Searching crystals of space group R3 for a chosen minimum direct gap

Here the task was to find, among 11 crystals of space group R3, a crystal with a minimum direct gap of 2.6 eV (tolerance 0.1 eV). We worked through them one by one with PBEsol calculations in Quantum ESPRESSO 7.5. The table below gave the volume per atom for every candidate, taken from earlier calculations.

| candidate | volume per atom (Å³) |
|---|---|
| VZn2BO6 | 9.534 |
| HfZn2SnO6 | 11.422 |
| Mg2Zn3CdO6 | 12.448 |
| KLiNb2O6 | 12.360 |
| Zr3Si3N8 | 11.649 |
| Li2TaPO6 | 8.868 |
| LiTa2HO6 | 10.906 |
| Mg2SiGeSe6 | 21.674 |
| KNaNb2O6 | 12.572 |
| Li7TaO6 | 9.107 |
| GaInO3 | 11.838 |

The choice was guided by earlier results for crystals of space group R3, where those with a larger volume per atom mostly had a smaller minimum direct gap.

First up was GaInO3. Its minimum direct gap was 1.9 eV. The value was too low. Next came VZn2BO6, a crystal with a smaller volume per atom (9.534 Å³), and it gave 2.7 eV. This was the crystal we wanted, so we stopped there.